Question for this entry: at which biaxial strain in the (0001) plane does the density of KSrCO3F (P-6m2) come to 3.058 g/cm³ (within 0.008 g/cm³)? I answer it with r2SCAN runs in GPAW. My runs have to be done at one of -3, -2, -1 and 0 %.

Run 1 at -1 %: 3.108 g/cm³.

Result is too high. From physics, stretching a crystal usually lowers its density. Next I ran 0 %, and it gave 3.057 g/cm³. This is within tolerance, so the search ends after two runs.